Using PBEsol in VASP, I search for the pressure at which the volume per atom of Ca2SiO4 (I4/mmm) equals 10.32 Å³, within 0.04 Å³. For this question, I am limited to 0, 4, 8 and 16 GPa.

At 8 GPa the calculation gives 10.11 Å³.

My result is too low at this point. Since pressure lowers the volume per atom, the next setting should be 0 GPa. It gives 10.56 Å³.

The linear estimate from the last two runs puts the target at about 4.3 GPa. The nearest setting I can use is 4 GPa, and there I get 10.32 Å³.

That meets the tolerance, and the search is complete.